I look for an elastic constant C13 of 51.3 GPa, within 3.0 GPa, among 10 crystals that contain indium. Each candidate is calculated separately with PET-OMAD-S+D3(BJ) in UPET.

From previous calculations, the candidates have the following volumes per atom:

| candidate | volume per atom (Å³) |
|---|---|
| In4GeP2Te (I-42m) | 27.66 |
| GaInP2 (P-4m2) | 22.03 |
| ScInN2 (P3m1) | 14.46 |
| YSc2InN4 (P4mm) | 12.06 |
| LuInN2 (I4_1/amd) | 12.40 |
| GaInAs2 (P-4m2) | 24.62 |
| In2AsP (P-4m2) | 25.99 |
| GaInSb2 (P-4m2) | 30.35 |
| In4GeSb2Te (I-42m) | 32.18 |
| Ga4InP5 (I-4m2) | 20.52 |

Among crystals that contain indium, a larger volume per atom has mostly gone with a lower elastic constant C13 in earlier results. This guides my choice.

I start with Ga4InP5. Its elastic constant C13 comes out at 63.2 GPa. That is above the target. Next is GaInP2, with a larger volume per atom of 22.03 Å³. Result: 61.2 GPa. A linear estimate gives a volume per atom of about 29.50 Å³. Among the remaining candidates, GaInSb2 is closest with 30.35 Å³. It gives 40.1 GPa. Linear estimate: the target lies near a volume per atom of 25.93 Å³. The closest remaining candidate is In2AsP (25.99 Å³), which gives 52.1 GPa. In2AsP reaches 52.1 GPa, close enough to 51.3 GPa, after four runs.